We search 10 crystals that contain gallium for a band gap of 5.243 eV, within 0.100 eV, calculating one candidate after another with HSE03 as implemented in the unnamed plane-wave code. All calculations start from structures that had already been relaxed with PBE.

The mean atomic mass is already known for each candidate and is listed below.

| candidate | structure | mean atomic mass (u) |
|---|---|---|
| Ti2GaCuSe6 | P4/mmm | 70 |
| YAl3Ga2N6 | P3m1 | 33 |
| GaBP2 | P3m1 | 36 |
| Ga4P3N | R3m | 48 |
| ScGaInSb3 | I4mm | 99 |
| AlGa3In3BN8 | Cm | 44 |
| AlGa7Sb6N2 | R3m | 80 |
| Al2Ga2AsP3 | Amm2 | 45 |
| YAl6GaO12 | P1 | 26 |
| Ti2GaCuS6 | P4/mmm | 42 |

The choice is guided by earlier results for crystals that contain gallium: those whose mean atomic mass is higher mostly have a band gap that is smaller. We begin with AlGa3In3BN8, whose band gap comes out as 1.486 eV. Too low, so a lower mean atomic mass is called for. The next choice is YAl6GaO12, at 26 u, and it yields 5.241 eV. That makes it the crystal the search was after, and it ends after two runs.